I am searching for the strain along [0001] under uniaxial stress that brings the minimum optical phonon frequency of TeSeO6 (R-3) to 208.95 cm⁻¹, within 0.50 cm⁻¹. Each run is a PBEsol calculation in the unnamed plane-wave code. I can only run the calculations at -1.2, 0, +1.2 and +2.4 %.

Starting at +2.4 %, I get 200.87 cm⁻¹. My starting point was already at the end of the range, and the result there was too low. That leaves only one direction to go, so the next run was 0 %, which gave 207.47 cm⁻¹.

The last step went the right way but not far enough, so I went further, to −1.2 %. It gives 210.07 cm⁻¹. The search ends here. 208.95 cm⁻¹ lies between what −1.2 % and 0 % give, and there is nothing available between them. Both results are outside tolerance. Closest: −1.2 %, 210.07 cm⁻¹. Linear estimate for the target: about −0.7 %.